Among 14 point defects in crystals that contain gallium, we look for a maximum gap near the Fermi level of 1.09 eV within 0.10 eV, calculating one candidate after another with HSE06 in the unnamed plane-wave code.

Earlier calculations give the distance to the site's neighbours of each candidate:

\begin{tabular}{lrrr}
\hline
candidate & crystal structure & defect & mean distance to neighbours (Å) \\
\hline
AlGaCu2S4 & I-42m & 25\% Zn & 2.35 \\
Ga3B4P7 & I-4m2 & 12.5\% Al & 2.30 \\
GaP & zinc blende & 12.5\% Bi & 2.58 \\
GaHgSbTe & R3m & 6.25\% Se & 2.67 \\
MgGa2SiN4 & I-42m & Ge-doped, cell of 40 atoms & 1.89 \\
GaAgO2 & Pna2\_1 & P-doped, cell of 32 atoms & 2.30 \\
Ga2TeS2 & I4\_1md & Sb-doped, cell of 40 atoms & 2.63 \\
MnGa2Se4 & I-4 & Cr-doped, cell of 35 atoms & 2.54 \\
ZnGa2O4 & spinel & As-doped, cell of 28 atoms & 2.12 \\
InGaZnO4 & R3m & Sn-doped, cell of 28 atoms & 2.22 \\
GaInTe2 & I4/mcm & I-doped, cell of 32 atoms & 2.79 \\
LaGaSe2O & Pca2\_1 & Zn-doped, cell of 40 atoms & 2.45 \\
Ga2O3 & C2/m & Hf-doped, cell of 30 atoms & 2.09 \\
AlGaPN & Pmn2\_1 & 12.5\% Mn & 2.02 \\
\hline
\end{tabular}

In earlier results for point defects in crystals that contain gallium, the distance to the site's neighbours and the maximum gap near the Fermi level mostly moved in opposite directions, with a larger distance to the site's neighbours matching a smaller maximum gap near the Fermi level. This informs which candidate comes next.

1. Starting with Sn-doped InGaZnO4, we obtain 1.83 eV.
2. Too high. The next choice is AlGaCu2S4 with 25% Zn, whose distance to the site's neighbours of 2.35 Å is larger, and its result is 1.57 eV.
3. A straight line through the last two results puts the target at a distance to the site's neighbours of about 2.59 Å. Of the remaining candidates, GaP with 12.5% Bi comes nearest (2.58 Å), and it gives 1.13 eV.

This is within the tolerance, so this crystal is the one sought.